Using PET-OMat-S in UPET 0.3.1, we go through 11 crystals that contain indium one at a time, looking for a Debye temperature of 186 K within 20 K. The table lists the volume per atom of each candidate, as known from earlier calculations.

| candidate | structure | volume per atom (Å³) |
|---|---|---|
| In3B2As5 | R3m | 22.98 |
| Sc2AlInN4 | R-3m | 11.13 |
| GaInPt | half-Heusler | 20.58 |
| AlGaIn10N12 | I-42m | 15.19 |
| Sc3In2N5 | I4/mmm | 12.15 |
| GaInSb2 | R3m | 33.32 |
| AlInB2N4 | Pm | 10.47 |
| In6SbP5 | P3m1 | 27.97 |
| GaIn4As3P2 | Imm2 | 27.06 |
| InBi | zinc blende | 40.41 |
| AlGaInSb3 | Cm | 32.12 |

For crystals that contain indium, earlier results suggest a simple rule: a larger volume per atom mostly means a lower Debye temperature. We follow it here.

1. The first candidate is In3B2As5, and its Debye temperature comes out as 258 K.
2. Too high, so we move to a larger volume per atom and try GaIn4As3P2 (27.06 Å³), which gives 271 K.
3. GaIn4As3P2 does not follow the rule of thumb, as its result lies further from the target. So the volume per atom alone does not settle it, and we continue. Since the result is above the target, we pick AlGaInSb3, with a larger volume per atom of 32.12 Å³. Result: 225 K.
4. A straight line through the last two results puts the target at a volume per atom of about 36.41 Å³. Of those left, GaInSb2 comes nearest (33.32 Å³), and it gives 202 K.

This is the crystal we were looking for, found after four runs.